We screen 13 crystals of two elements for a volume per atom of 17.462 Å³, allowing 0.600 Å³, with sequential revPBE+D3(BJ) calculations in CP2K 2026.2.

All candidates come with a known mean atomic mass, given in the following table.

```
candidate,structure,mean atomic mass (u)
GaSe,P6_3/mmc,74.35
GaS,P6_3/mmc,50.89
LaCl3,P6_3/m,61.31
AuHg3,Cu3Au type,199.69
As2Se3,C2/m,77.35
GaTe,P6_3/mmc,98.66
Rb3Bi,Fm-3m,116.35
Sb8Te9,R-3m,124.85
AlP,rock salt,28.98
GeO2,I-42d,34.88
Ga2O3,R-3c,37.49
Ga2S3,R-3c,47.13
CaTe,rock salt,83.84
```

In earlier results for crystals of two elements, crystals with a higher mean atomic mass mostly show a larger volume per atom. The search relies on this trend.

GaTe comes first, with a calculated volume per atom of 29.660 Å³. The result lies above the target, which points to GeO2 with its lower mean atomic mass of 34.88 u. It yields 15.474 Å³. From a straight line through the two most recent results, the target corresponds to a mean atomic mass of about 43.82 u. The closest remaining crystal is Ga2S3 (47.13 u), with a result of 17.816 Å³. The crystal thus meets the target of 17.462 Å³, and no further candidate is needed.